We want to find the pressure at which the longitudinal speed of sound of RbCl (rock salt) reaches 3.5 km/s, within 0.1 km/s. To answer this, we run calculations with PBEsol in VASP 6.6.1. Only the settings 0, 0.5, 1 and 2 GPa are open to us for calculations.

We begin with a run at 1 GPa, which gives 3.3 km/s.

We are below the target but cannot yet tell which way to go, so we run at 0 GPa as well. This gives 3.1 km/s.

Drawing a straight line through the last two results, we place the target at about 2.00 GPa. At 2 GPa, the nearest setting we can use, the result is 3.5 km/s.

The result falls within the tolerance, so no further run is needed.